# Which of the crystals of space group P6_3/mmc has the wanted minimum direct gap?

Among 10 crystals of space group P6_3/mmc, one with a minimum direct gap of 3.3 eV, within 0.2 eV, is wanted. The calculations are done with PBE in Quantum ESPRESSO, candidate by candidate. Earlier calculations give the formation energy for every candidate, as shown in the following table.

| candidate | formation energy (eV/atom) |
|---|---|
| BaO | -2.463 |
| AlAuS2 | -0.727 |
| CsMgCl3 | -2.011 |
| NaS | -0.840 |
| SrGa2P2 | -0.677 |
| SiO2 | -2.787 |
| YScO3 | -3.527 |
| AlAuO2 | -1.852 |
| CsMgI3 | -1.402 |
| LiAgF2 | -1.932 |

We can narrow the search with a trend seen in earlier results for crystals of space group P6_3/mmc: those with a higher formation energy mostly have a smaller minimum direct gap.

A first calculation for SiO2 gives 5.4 eV. Too high. The next choice is CsMgI3, with a higher formation energy of -1.402 eV/atom, and it yields 3.3 eV. With a result this close to 3.3 eV, this crystal is the answer, found after two runs.